The following question is considered: which of 12 crystals that contain nitrogen has a minimum direct gap of 2.745 eV, within 0.100 eV? The minimum direct gap is obtained with LDA in VASP, one candidate after another. The structures used here had previously been relaxed with r2SCAN. The table below lists the known mean atomic mass of each candidate.

```
candidate   structure  mean atomic mass (u)
Hf2N2O           C2/c                    80
SrZn2N2         P-3m1                    49
Ge2SiN4            Cc                    33
Si5GeN8           I-4                    23
MgZn2N2         P-3m1                    37
Si3Sn3N8           R3                    39
Sc2AlGaN4         I-4                    30
ScIn5N6          P3m1                    59
YScInN3          Imm2                    48
Sc2InN3         P-3m1                    41
Sc3Ga2InN6       P3m1                    39
ScInN2           C2/m                    47
```

The choice is guided by a trend seen in earlier results for crystals that contain nitrogen: among them, a higher mean atomic mass mostly goes with a smaller minimum direct gap.

The first candidate is ScInN2, for which a minimum direct gap of 1.349 eV is obtained.

A crystal with a lower mean atomic mass is needed because the last value is too low. The choice falls on Sc2AlGaN4 (mean atomic mass 30 u), which gives 2.749 eV.

This crystal meets the target of 2.745 eV within the tolerance and is thus the one that was sought. The search required two runs.